The target is a density of states near the Fermi level of 0.627 states/eV per atom for MnB (Cmcm), with a tolerance of 0.005 states/eV per atom. The setting to be varied is the biaxial strain in the (010) plane. All runs use PBEsol in the unnamed code. The choice of setting is limited. A run can be made at -1.6, -0.8, 0, +0.8 and +1.6 % only.

The first setting is +0.8 %. It gives 0.601 states/eV per atom.

This is too low. One run does not show which way to go. A second run is therefore made at +1.6 %. It gives 0.577 states/eV per atom.

A straight line through the last two runs reaches the target at about −0.07 %. The nearest available setting is 0 %. It gives 0.625 states/eV per atom.

The target of 0.627 states/eV per atom is thus met. The search required three runs.